Among 13 crystals that contain zinc, one is sought whose elastic constant C11 equals 202.57 GPa within 9.00 GPa. Each candidate is calculated in turn with LDA in VASP.

For each candidate, the formation energy has already been calculated. These values are given in the table that follows.

```
candidate	formation energy (eV/atom)
Zn3Te2Se (P3m1)	-0.46
MnZn2Ni (P4/mmm)	-0.04
ZnCdTe2 (R3m)	-0.36
MgZn2O3 (P3m1)	-2.14
MgZnO2 (P3m1)	-2.36
ZnTe (wurtzite)	-0.39
Zn2TeSe (P3m1)	-0.49
MgHf2ZnO6 (R3)	-3.28
ZnO (P4_2/mnm)	-1.69
Zn4WO7 (F-43m)	-1.90
MgZnSn2O6 (R3)	-2.18
Zn5TeS4 (I-4m2)	-0.75
Mg3ZnSe4 (P4/mmm)	-1.06
```

For crystals that contain zinc, earlier results show a general trend: where the formation energy is higher, the elastic constant C11 is mostly lower. This trend guides the choice.

For the first candidate, ZnCdTe2, the calculated elastic constant C11 is 77.96 GPa.

The result lies below the target, so the search turns to Zn4WO7, whose formation energy of -1.90 eV/atom is lower. Its calculated value is 197.80 GPa.

Since this result is within the tolerance of the target value, the search among the candidates is complete.